Aim: to find the biaxial strain in the (0001) plane at which the effective hole mass of Hf2SeS3 (P3m1) reaches 0.287 mₑ, within 0.004 mₑ. Method: PBE calculations in CP2K. Geometries were taken from a prior relaxation with PBE+D3(BJ). Calculations can be carried out at the following settings only: -1.5, 0, +1.5 and +3 %.

First setting: 0 %. Result: 0.300 mₑ. Too high. To learn which direction lowers it, the next run is at -1.5 %, which gives 0.289 mₑ. The value is within the tolerance, which ends the search after two runs.